## Finding the share of Ni replaced by Pt that gives Al3Ni2Ru (Cmmm) the wanted density

The question here is which share of Ni replaced by Pt gives Al3Ni2Ru (Cmmm) a density of 11.12 g/cm³, within 0.20 g/cm³, and we settled it with PET-OMat-S calculations in UPET. The available runs are restricted to 0, 25, 50, 75 and 100 %, and intermediate settings were not computed.

A first calculation at 25 % yields 7.83 g/cm³. The value is below the target, but a single run gives no direction, so we tried 50 % next and obtained 8.98 g/cm³. A straight line through the last two runs reaches the target at about 97 %. The nearest available setting is 100 %, which gives 11.16 g/cm³. With 11.16 g/cm³ at 100 %, the target of 11.12 g/cm³ is met, and the search ends after three runs.